We want to find the thickness of a film with (110) faces at which AgGaS2 (I-42d) has an electron affinity of 4.17 eV, to within 0.02 eV. The calculations are done with r2SCAN in GPAW. In this protocol, the allowed settings are fixed to 6, 8, 10 and 12 Å. Intermediate settings cannot be run.

We begin with 6 Å, which yields 3.82 eV. Because the opening run was made at an extreme setting and already gave a value that is too low, the search can only move in one direction. We continue with 10 Å, which yields 4.11 eV. The direction was right, but the step was too short. The next run is at 12 Å, further on. It gives 4.17 eV. With this, the target of 4.17 eV is met within the tolerance, and the search stops.